At which pressure would the band gap of GaAlAs2 (R3m) come to 1.477 eV, within 0.008 eV? We answered this with r2SCAN runs in VASP. The search was limited to the settings for which runs were possible, namely 0, 0.5, 1, 1.5 and 2 GPa.

The search began at 0 GPa, with a result of 1.327 eV. Because the first run, at an extreme setting, already gave a value that was too low, the search could only move in one direction. 1 GPa came next and gave 1.407 eV. A straight line through the last two runs reached the target at about 1.88 GPa. The nearest available setting was 2 GPa, which gave 1.481 eV. This was within the tolerance, and the search ended after three runs.

The runs described above are summarised below in chronological order.

```
pressure (GPa)  band gap (eV)
0                       1.327
1                       1.407
2                       1.481
```